**Finding the pressure that gives CsBr (rock salt) a chosen band gap**

The question: at which pressure does the band gap of CsBr (rock salt) reach 7.01 eV, within 0.01 eV? Calculations with G0W0@PBE in VASP 6.6.1 answer it. The geometries come from an earlier relaxation with PBEsol. Only the settings 0, 1, 2 and 3 GPa are open to us.

The starting point is 0 GPa. There the value is 6.90 eV. The first run used an extreme setting. Its value is too low. Only settings on one side remain. The next run uses 1 GPa. It gives 7.01 eV. With 7.01 eV at 1 GPa, the target of 7.01 eV is met. The search ends after two runs.